## Strain normal to the plane of ZnHgPI (Pmm2) as a function of biaxial strain in the (001) plane

The question addressed here is at which biaxial strain in the (001) plane the strain normal to the plane of ZnHgPI (Pmm2) comes to 1.71 %, allowing a deviation of 0.20 %. Calculations with PBEsol, run in GPAW 26.7.0, are used to answer it. Calculations in this data set can be run only at -2, -1, +1 and +2 %, and no intermediate settings are available.

At -2 %, the starting point, the calculation yields 2.20 %.

The value so far was too high, and since a crystal that is stretched in a plane usually gets thinner across it, the search moved to -1 %, which gave 1.10 %.

Between the neighbouring settings -2 % and -1 % the result passes the target of 1.71 %, but neither of them lands within the tolerance, and no setting satisfies the search. The nearest result belongs to -2 %, with 2.20 %. Interpolating linearly between the two gives an estimate of about -1.6 %.